## Required share of S replaced by Sb for a given lattice parameter a of WS2 (R3m)

Goal: find the share of S replaced by Sb that brings the lattice parameter a of WS2 (R3m) to 3.1902 Å within 0.0020 Å, using PBE+D3(BJ) calculations in the unnamed plane-wave code. My runs are limited to 0, 4.17, 7.14 and 12.5 %.

At 4.17 % the result is 3.1752 Å. This is below the target, but one run alone does not show the trend. The second run, at 7.14 %, gives 3.1838 Å.

The direction was right, but the step was too short. The next run is at 12.5 %, with 3.1914 Å. The result is within tolerance of the target, so no further runs are needed. Total: three runs. An interpolation between the runs puts the exact value of 3.1902 Å at about 11.65 %.